Target: an electron affinity of 2.52 eV, within 0.08 eV, among 10 films that contain tungsten. Candidates are computed one by one using HSE06 in VASP 6.6.1. The geometries come from an earlier PBEsol relaxation. Each candidate's band gap, from earlier calculations:

| candidate | crystal structure | film | band gap (eV) |
|---|---|---|---|
| WO3(11-20) | P6/mmm | 12.3 Å | 1.660 |
| Cs2WBr2Cl4(110) | – | 7 Å, Br at the surface | 0.466 |
| MnWO4(001) | P2/c | 7.5 Å | 2.568 |
| Zn3W3S4O8(001) | – | 7 Å, S at the surface | 2.768 |
| Zn3W3Se4O8(001) | – | 7 Å, Se at the surface | 0.705 |
| NiWO4(110) | P2/c | 7.1 Å | 3.388 |
| Cs2WI2Cl4(110) | – | 7 Å, I at the surface | 0.318 |
| HfWO4(001) | P2_1 | 10.3 Å | 0.198 |
| Cs2WCl4F2(110) | – | 7 Å, F at the surface | 0.834 |
| ZnWO4(001) | – | 7 Å, O at the surface | 3.448 |

Earlier results show that, for films that contain tungsten, the electron affinity is mostly larger when the band gap is larger. This guides which candidate comes next.

1. The search begins with ZnWO4(001), at 5.30 eV.
2. Since the value is too high, we pick HfWO4(001) with its smaller band gap (0.198 eV) and obtain 2.57 eV.

This lies close enough to the target of 2.52 eV, which makes this crystal the answer.